**Finding a crystal with a required surface energy among films with (010) faces**

In this example we ask which of 11 films with (010) faces has a surface energy of 0.65 J/m², within 0.05 J/m². The surface energy is calculated for one candidate at a time, using PBEsol in GPAW.

We start from earlier calculations, which provide the mean nearest-neighbour distance of each candidate. The following table summarizes them.

| candidate | crystal structure | film | mean nearest-neighbour distance (Å) |
|---|---|---|---|
| Cd3Te2Se(010) | Imm2 | 13.5 Å | 2.6735 |
| Si2Ge3Pb(010) | Imm2 | 12.2 Å | 2.4705 |
| Al2InP3(010) | Imm2 | 17.8 Å | 2.3825 |
| ZrTiSi2(010) | P2_1/m | 3.7 Å | 2.5213 |
| In3As2P(010) | Imm2 | 6.4 Å | 2.5813 |
| Al3Ga2(010) | Immm | 10.3 Å | 2.7996 |
| PdS2(010) | Pbca | 11.2 Å | 2.1541 |
| ZrHfC2(010) | Pmmn | 9.3 Å | 2.2687 |
| Ge2N2O(010) | Cmc2_1 | 11.6 Å | 1.7915 |
| La2MgTiO6(010) | P2_1/c | 5.6 Å | 1.9929 |
| Si4GeC(010) | Imm2 | 7.3 Å | 2.1422 |

Earlier results for films with (010) faces show that those with a larger mean nearest-neighbour distance mostly have a lower surface energy. We use this trend to guide our choice.

1. To begin with, we calculate Si4GeC(010) and find a surface energy of 1.32 J/m².
2. The result lies above the target. We therefore turn to Si2Ge3Pb(010), which has a larger mean nearest-neighbour distance of 2.4705 Å, and obtain 1.05 J/m².
3. Since the value is too high, the next candidate should have a larger mean nearest-neighbour distance. We take Cd3Te2Se(010) (2.6735 Å) and find 0.27 J/m².
4. Assuming a straight line through the two most recent points, the target should correspond to a mean nearest-neighbour distance of about 2.5746 Å. We therefore calculate In3As2P(010), whose mean nearest-neighbour distance of 2.5813 Å is closest, and obtain 0.61 J/m².

This crystal therefore meets the target of 0.65 J/m², and the search is complete. It took four runs.